This search asks which pressure gives ZnAu (CsCl type) a volume per atom of 15.64 Å³, within 0.06 Å³. The calculations are done with PBE in Quantum ESPRESSO 7.5. Runs can be done at 0, 4, 8 and 12 GPa, but not at any setting in between or beyond.

The search begins at 0 GPa, with a result of 16.10 Å³. The current result is too high. Given that pressure lowers the volume per atom, the setting 4 GPa is the sensible next step, and it yields 15.61 Å³. This lies within the tolerance, and we stop here after two runs. Between the runs, an interpolated estimate for exactly 15.64 Å³ is about 3.76 GPa.